The target is a volume per atom of 14.35 Å³ for MnAlGe (P4/nmm), with a tolerance of 0.01 Å³. The setting to be varied is the pressure. All runs use PBEsol in the unnamed code. The choice of setting is limited. A run can be made at -2, -1, 0, 0.3, 0.7, 1.5, 3, 5, 7.5 and 10 GPa only.

A first calculation at 0 GPa yields 14.38 Å³. So far the result is too high. It is known that pressure lowers the volume per atom. The search therefore moves to 0.7 GPa. The value there is 14.31 Å³. A linear estimate from the last two results points to about 0.30 GPa. We take the closest setting, 0.3 GPa, and obtain 14.35 Å³. That value falls within the tolerance, and the search stops here.

The table below lists all runs described above, in the order in which they were made.

```
pressure (GPa)  volume per atom (Å³)
0                              14.38
0.7                            14.31
0.3                            14.35
```